Which of these 10 crystals of space group P3m1 has a volume per atom of 31.319 Å³, within 0.400 Å³? I calculated the volume per atom with rVV10 in VASP, one candidate at a time. This table gives the mean atomic mass of each candidate, known before the search.

```
candidate,mean atomic mass (u)
Ta3VSe2S6,78.67
WMoTeS3,83.93
NbWTe2S2,99.34
Mn2PCl,44.08
Bi8TeSe3,169.70
AlGaSbAs,73.35
HfTeS,112.72
AlGaSbN,58.12
ZrSeS,67.42
AlGaSbP,62.36
```

Among crystals of space group P3m1, a higher mean atomic mass has mostly gone with a larger volume per atom in earlier results, so I let that guide which candidate to try.

1. For Ta3VSe2S6, the first one I calculated, the volume per atom is 20.391 Å³.
2. Below the target, so I went to a higher mean atomic mass. Bi8TeSe3 (169.70 u) gives 33.604 Å³.
3. Since the result is above the target, I picked HfTeS, with a lower mean atomic mass of 112.72 u. Its result is 27.033 Å³.

After three runs, the search ends without a match. Going by the results so far and the rule I used to pick candidates, the crystal I am after should have a mean atomic mass between 112.72 u and 169.70 u, but none of the untried candidates falls in that range. The closest I got was Bi8TeSe3, at 33.604 Å³.